# Looking among lead-doped crystals that contain sulfur for one with the wanted substitution energy

Among 11 lead-doped crystals that contain sulfur, I looked for one with a substitution energy of 2.047 eV to within 0.100 eV. The calculations were done with r2SCAN+rVV10 in the unnamed code, one candidate at a time.

From earlier calculations, the distance to the site's neighbours of each candidate is already known. Here they are:

```
candidate   crystal structure                                                              defect  mean distance to neighbours (Å)
AlAgS2                   P3m1                                          Pb-doped, cell of 36 atoms                            2.715
HgS               zinc blende                                          Pb-doped, cell of 32 atoms                            2.799
ZrP2S6                 P4_2/m                                          Pb-doped, cell of 36 atoms                            2.580
Cu3AsS4                Pmn2_1                                          Pb-doped, cell of 32 atoms                            2.799
Ga2S3                      Cc                                          Pb-doped, cell of 30 atoms                            2.678
GaCuS2                  I-42d                                          Pb-doped, cell of 32 atoms                            2.744
GeSb4Te6S               P-3m1                                          Pb-doped, cell of 36 atoms                            3.183
CuInS2                  P-4m2                                          Pb-doped, cell of 32 atoms                            2.704
Hf2SnSe3S3               P3m1                                          Pb-doped, cell of 36 atoms                            2.676
Ga2In2Se3S               P3m1  Pb-doped, +1% biaxial strain in the (0001) plane, cell of 32 atoms                            2.823
WS2                  P6_3/mmc                                          Pb-doped, cell of 24 atoms                            2.604
```

What helps here is that, for lead-doped crystals that contain sulfur, earlier results show a larger distance to the site's neighbours mostly going with a lower substitution energy. I picked candidates on that basis. The first calculation, for Pb-doped Cu3AsS4, gave 0.973 eV. The value is too low, so the next choice was Pb-doped CuInS2, whose distance to the site's neighbours is smaller at 2.704 Å. It came out at 1.518 eV. The linear estimate from the last two results is a distance to the site's neighbours of about 2.612 Å. The remaining candidate nearest to that is Pb-doped WS2, at 2.604 Å, and it gave 6.889 eV. Drawing a straight line through the last two results, the target should lie near a distance to the site's neighbours of 2.694 Å. The closest remaining candidate is Pb-doped Ga2S3 (2.678 Å), which gave 2.233 eV. To answer your question: we did not find a match. The rule guiding the search, together with what we have computed, puts the distance to the site's neighbours of the wanted crystal somewhere from 2.678 Å to 2.704 Å. None of the candidates we have not yet tried lies in that window. The nearest result was that of Pb-doped Ga2S3, with 2.233 eV.